Aim of this series: pick out, from 15 crystals of space group Pmm2, a crystal with a minimum direct gap of 2.59 eV within 0.08 eV, calculating one candidate at a time with PBEsol in the unnamed code. Known from previous calculations, the formation energy of the candidates was as follows.

```
candidate    formation energy (eV/atom)
ZnCdSeS                          -0.656
Ca2LaTaO6                        -2.971
SrTi2PbO6                        -2.818
BaZr2GeO6                        -2.872
LaTaPb2O6                        -2.263
YAlAsP                           -0.625
BaTi2PbO6                        -2.803
HfSnPb2O6                        -2.007
Ca2TaBiO6                        -2.431
RbLaSeO                          -1.970
CaTi2PbO6                        -2.797
Al3In3Sb5As                      -0.111
Ba2TiSnO6                        -2.763
AlInAsP                          -0.339
ZrSiGe2O6                        -2.107
```

Guide for the choice: in earlier results for crystals of space group Pmm2, those with a higher formation energy mostly had a smaller minimum direct gap.

Run 1 was on ZrSiGe2O6. The minimum direct gap came to 2.25 eV. To bring the value up toward the target, a lower formation energy was tried: Ca2TaBiO6, at -2.431 eV/atom, which gave 2.01 eV. Against the rule of thumb, the value for Ca2TaBiO6 moved further from the target. So the formation energy was not the only factor, and the search continued. Since the value was too low, the next candidate needed a lower formation energy. Ca2LaTaO6, at -2.971 eV/atom, was run and gave 2.59 eV. Its result lay within the tolerance, so this was the crystal looked for. The search ended after three runs.